Adjusting strain along [110] under uniaxial stress to set the density of NbP (I4_1md)

Calculations with PET-OMAD-S in UPET were used to find the strain along [110] under uniaxial stress at which the density of NbP (I4_1md) came to 6.695 g/cm³, to within 0.005 g/cm³. Runs were available for -3, -2, -1 and 0 %, and only for these.

Starting at 0 %, the calculation returned 6.605 g/cm³. It is known that stretching a crystal usually lowers its density. With the value too low, -1 % was chosen next and gave 6.638 g/cm³. A straight line through the last two runs reached the target at about -2.7 %. The nearest available setting was -3 %, which gave 6.697 g/cm³. This was within the tolerance, and the search ended after three runs.

The table below lists each run described above, in chronological order.

| strain (%) | density (g/cm³) |
|---|---|
| 0 | 6.605 |
| -1 | 6.638 |
| -3 | 6.697 |